Which of these 11 crystals with the half-Heusler structure reaches a net spin moment per atom of 0.984 μB, within 0.040 μB? Candidates are calculated singly with PBEsol in Quantum ESPRESSO.

Below, density of states near the Fermi level for each candidate, taken from earlier calculations.

| candidate | DOS within 0.2 eV of the Fermi level (states/eV per atom) |
|---|---|
| CoMoSi | 1.313 |
| VWSi | 0.781 |
| MnAgSi | 0.237 |
| VNiSi | 1.327 |
| VPtSi | 0.802 |
| MnCoSb | 0.535 |
| TiVSi | 1.076 |
| MnNiSb | 0.241 |
| MnPtSb | 0.271 |
| MnAuSi | 0.202 |
| MnPdSb | 0.281 |

Use the trend found earlier for crystals with the half-Heusler structure: a higher density of states near the Fermi level mostly means a smaller net spin moment per atom.

Candidate 1 is CoMoSi, which gives 0.198 μB. Since the value is too low, MnCoSb follows, its density of states near the Fermi level being lower at 0.535 states/eV per atom. It yields 1.000 μB. The search ends here: this crystal is the one sought, after two runs.